## Strain along [1-100] under uniaxial stress and the volume per atom of SrGa2 (P6/mmm)

We seek the strain along [1-100] under uniaxial stress at which SrGa2 (P6/mmm) has a volume per atom of 25.97 Å³, within 0.02 Å³. The answer comes from r2SCAN calculations in GPAW 26.7.0. Only the settings -0.8, 0, +0.8 and +1.6 % are available for runs.

We start at 0 %. The result is 25.84 Å³.

The value so far is too low. It is known that stretching a crystal usually gives it more volume. The next run therefore used +0.8 % and gave 25.97 Å³.

This is close enough to the target of 25.97 Å³. The search stops here.